Using the unnamed code with LDA, candidates from 10 crystals that contain tin are calculated one by one until one has a volume per atom of 12.29 Å³ within 0.30 Å³.

Listed below: the known mean atomic mass of all candidates.

```
candidate           structure  mean atomic mass (u)
CaSn2PbO6              P4/mmm                 58.07
MgSnO2                   Pmm2                 43.75
TiSnTeO2                 Pmm2                 65.23
Ba2TiSnO6                P4mm                 53.72
TiSnSO2                  Pmm2                 46.13
Hf2Sn2Pb3C3               R3m                125.20
SrCaTiSnO6               Pmm2                 39.03
Si2Ge2Sn3Pb              Fmm2                 95.59
TiSnSeO2                 Pmm2                 55.51
BaSnO3       cubic perovskite                 60.81
```

Guiding the choice is a trend from earlier results for crystals that contain tin: those with a higher mean atomic mass mostly have a larger volume per atom. With TiSnSO2 as the starting point, the result is 14.74 Å³. With the value too high, SrCaTiSnO6 is tried next for its lower mean atomic mass of 39.03 u. Result: 12.22 Å³. This is the crystal that was looked for. It meets 12.29 Å³, and the search needed two runs.